Finding the biaxial strain in the (0001) plane at which In2NiAgPd (P3m1) reaches a target in-plane stress

The aim is to find the biaxial strain in the (0001) plane at which the in-plane stress of In2NiAgPd (P3m1) equals -1.4 GPa to within 0.3 GPa. I use MACE-MPA-0 calculations carried out with MACE. For this question I was limited to -1.5, -0.75, +0.75 and +1.5 %.

My first run, at -1.5 %, gives -2.7 GPa. At this point my result was too low. It is known that more stretching needs more tensile stress, so the next setting I chose was +0.75 %, and it yielded 1.3 GPa. The last two runs, joined by a straight line, put the target at roughly -0.77 %. At -0.75 %, the nearest available setting, I find -1.3 GPa. This matches the target of -1.4 GPa within the tolerance, so I stopped the search after three runs.